Selecting from crystals that contain yttrium by transverse speed of sound

The transverse speed of sound is to be 4.8 km/s, within 0.1 km/s, for one of 12 crystals that contain yttrium. Candidates are calculated singly with MACE-MPA-0, using MACE 0.3.16.

Earlier calculations give the volume per atom of each candidate, listed below.

| candidate | volume per atom (Å³) |
|---|---|
| Y5GaN6 (P-6m2) | 16.488 |
| Y3GaO (Pm-3m) | 20.936 |
| LaYAu2O4 (P-6m2) | 18.291 |
| YGa2InO6 (P-3m1) | 12.387 |
| YSc2Cu3O6 (C2/m) | 14.002 |
| LuYSc2O6 (R3) | 13.098 |
| Y3Sc2GaN6 (C2/m) | 12.969 |
| YTlGe (Cmcm) | 24.764 |
| Y6ScAlN8 (P2/m) | 13.615 |
| YAlN2 (P4/mmm) | 12.304 |
| YGaO3 (R32) | 12.474 |
| Y2GaInN4 (Pm) | 16.238 |

For crystals that contain yttrium, earlier results show the transverse speed of sound is mostly lower where the volume per atom is larger. That points the way.

We begin with Y6ScAlN8, which gives 4.3 km/s. The result is too low, so a crystal with a smaller volume per atom comes next: YAlN2, with a volume per atom of 12.304 Å³. It gives 4.8 km/s. We have found the crystal matching 4.8 km/s, after two runs.